### Searching antimony-doped crystals for a wanted maximum gap near the Fermi level

The aim here is to find, among 13 antimony-doped crystals, one with a maximum gap near the Fermi level of 1.04 eV to within 0.08 eV. Each candidate is calculated in turn using r2SCAN in VASP.

Earlier calculations give the change in volume per atom of each candidate, as listed below.

| candidate | crystal structure | defect | change in volume (%) |
|---|---|---|---|
| Ge4Te3Se | Pm | Sb-doped, cell of 32 atoms | 0.367 |
| Cd4TeSeS2 | Pmm2 | Sb-doped, cell of 32 atoms | 1.194 |
| Si2N2O | Cmc2_1 | Sb-doped, cell of 30 atoms | 3.209 |
| Si13Ge3 | R3m | Sb-doped, cell of 32 atoms | 1.188 |
| Si3Ge2 | Imm2 | Sb-doped, cell of 30 atoms | 1.354 |
| CdTe | zinc blende | Sb-doped, cell of 32 atoms | 2.015 |
| SiGeN2O | Cm | Sb-doped, cell of 35 atoms | 2.155 |
| Si5SnC6 | Cm | Sb-doped, cell of 24 atoms | 3.672 |
| CsCdBr3 | P6_3/mmc | Sb-doped, cell of 30 atoms | 2.494 |
| HfSn3S8 | R-3m | Sb-doped, cell of 24 atoms | 0.498 |
| Si7SnC8 | Cm | Sb-doped, cell of 32 atoms | 2.947 |
| BaTiB2O6 | R-3 | Sb-doped, cell of 40 atoms | 2.926 |
| Si3Ge3N8 | P-6 | Sb-doped, cell of 28 atoms | 4.249 |

Earlier work on antimony-doped crystals suggests a helpful rule for them: where the change in volume per atom is larger, the maximum gap near the Fermi level is mostly larger as well. This guides the choice. Starting with Sb-doped Si3Ge3N8, the calculation gives 1.86 eV. With the result above the target, we try Sb-doped Si2N2O, whose change in volume per atom of 3.209 % is smaller. Its result is 2.25 eV. Contrary to expectation, Sb-doped Si2N2O takes us further from the target. The change in volume per atom is evidently not the whole story, and the search continues. With the result above the target, we try Sb-doped Cd4TeSeS2, whose change in volume per atom of 1.194 % is smaller. Its result is 0.29 eV. A linear estimate through the two most recent results gives a change in volume per atom of about 1.965 %. Of the candidates still available, Sb-doped CdTe lies nearest at 2.015 %, and its result is 1.05 eV. So this crystal is the one sought, found in four runs.